### Strain along [100] under uniaxial stress as a handle on the transverse strain of HfNiSi2 (Pmn2_1)

At which strain along [100] under uniaxial stress does the transverse strain of HfNiSi2 (Pmn2_1) come to 0.3 %, within 0.1 %? Calculations with MACE-MPA-0 in MACE answer this. Keep in mind that calculations are possible at -1.5, -0.75, +0.75 and +1.5 % only.

The search begins at -1.5 %, which gives 0.6 %.

So far the result is too high, and it is known that a crystal that is stretched in one direction usually shrinks across it. The search therefore continues with +0.75 % and obtains -0.3 %.

Taking a straight line through the last two points, the target falls at about -0.75 %. Running at the nearest setting, -0.75 %, gives 0.3 %.

That is close enough to 0.3 % to lie within the tolerance, so the search stops after three runs.